Here the band gap of GaP (zinc blende) should come out at 1.62 eV, within 0.01 eV. The unknown is the biaxial strain in the plane normal to [111]. We search for it with r2SCAN runs in the unnamed plane-wave code. Runs are only possible at -2.5, -2.08, -1.67, -1.25, -0.83, -0.42 and 0 %.

At -0.42 %, the starting point, the value is 1.82 eV. That is too high. One run cannot show which way to go, so we try a second setting, at -1.67 %. It gives 1.69 eV. A straight line through the last two runs reaches the target at about -2.34 %. The nearest setting available is -2.5 %. It gives 1.58 eV. A linear estimate from the last two points puts the target near -2.20 %. We run at -2.08 %, the closest setting on offer, and get 1.64 eV. Here no setting is good enough. The target, 1.62 eV, lies between the results for -2.5 % and -2.08 %, which are neighbours. Both are outside the tolerance. Of the two, -2.08 % comes closest with 1.64 eV. Interpolating linearly, the target would be reached at about -2.22 %.

For reference, the runs are set out below in the order in which they were done.

```
strain (%)  band gap (eV)
-0.42                1.82
-1.67                1.69
-2.5                 1.58
-2.08                1.64
```